Find one of 13 crystals that contain aluminium whose minimum direct gap is 3.5 eV, within 0.1 eV. You compute the candidates one after another using PBE in CP2K. The following table shows, for each candidate, the formation energy that earlier calculations report.

\begin{tabular}{lr}
\hline
candidate & formation energy (eV/atom) \\
\hline
Al4AsP3 (R3m) & -0.616 \\
Al2In3As4P (Cm) & -0.350 \\
Sc5AlN6 (R3) & -1.753 \\
AlInCu2O4 (P-3m1) & -1.451 \\
AlGaInAs3 (Cm) & -0.337 \\
NbAlO4 (Pmma) & -2.676 \\
AlGaSbP (R3m) & -0.256 \\
Y2AlGaO6 (R-3) & -2.943 \\
AlGa4As5 (Cm) & -0.393 \\
SrZrAl2O6 (R32) & -2.984 \\
AlGaBP3 (C222\_1) & -0.367 \\
ZrZnAl2N4 (Pm) & -1.092 \\
AlGa2AsP2 (I-4m2) & -0.482 \\
\hline
\end{tabular}

Past results for crystals that contain aluminium guide the search. In these crystals a higher formation energy mostly means a smaller minimum direct gap.

First you compute Al2In3As4P and get 0.5 eV.

To raise the value, you take Y2AlGaO6, with a lower formation energy (−2.943 eV/atom), and obtain 4.7 eV.

The value is too high. Next is Sc5AlN6, whose formation energy of −1.753 eV/atom is higher, and the result is 1.8 eV.

The last two points suggest, on a straight line, a formation energy of roughly −2.451 eV/atom. Among the remaining crystals NbAlO4 is closest, at −2.676 eV/atom. Its result is 3.5 eV.

The value is close enough to 3.5 eV, so this crystal is the answer.